## Tuning the mean nearest-neighbour distance of TiO2 (I4_1/amd) by pressure

Which pressure gives TiO2 (I4_1/amd) a mean nearest-neighbour distance of 1.921 Å? The tolerance is 0.001 Å. Runs with Buckingham in LAMMPS 22 Jul 2025 settle this. The permitted settings are 0, 2, 4 and 6 GPa. Runs at other settings are not possible.

The search starts at 6 GPa. The value there is 1.910 Å. It is known that pressure usually brings the atoms closer together. The value reached so far is too low. The next run therefore uses 4 GPa. Its result is 1.915 Å.

Drawing a straight line through the last two results gives about 1.6 GPa. The closest setting available is 2 GPa. It yields 1.921 Å. The result matches the target of 1.921 Å within the tolerance. The search stops after three runs.